The aim here is to find the biaxial strain in the (0001) plane at which Ti3Al (P6_3/mmc) has a density of 4.44 g/cm³, to within 0.01 g/cm³. The runs were done with PBEsol in GPAW. Bear in mind that we can only look at -2.25, -1.5, -0.75 and 0 %, since those are the settings for which runs can be done here.

A first calculation at 0 % yields 4.39 g/cm³.

The value so far is too low. Since stretching a crystal usually lowers its density, the next setting to try is -0.75 %, which gives 4.44 g/cm³.

That is close enough to the target of 4.44 g/cm³, and the search ends.